Runs at different values of the biaxial strain in its plane were performed with PET-MAD-S 1.6 in UPET in order to bring the maximum zone-centre phonon frequency without LO shift of ZnPbTe2 (single layer) to 204 cm⁻¹, within 1 cm⁻¹. The settings accessible to the calculations are restricted to -0.5, 0, +0.5 and +1 %.

The first calculation, at +0.5 %, gives 207 cm⁻¹.
This value is too high. Since a single run does not show in which direction the setting must be changed, a second calculation is performed at 0 %, which gives 210 cm⁻¹.
A straight line through the last two results reaches the target at about +1.00 %. The nearest available setting, +1 %, gives 204 cm⁻¹.
This is within the tolerance of the target, 204 cm⁻¹, and the search was ended after three runs.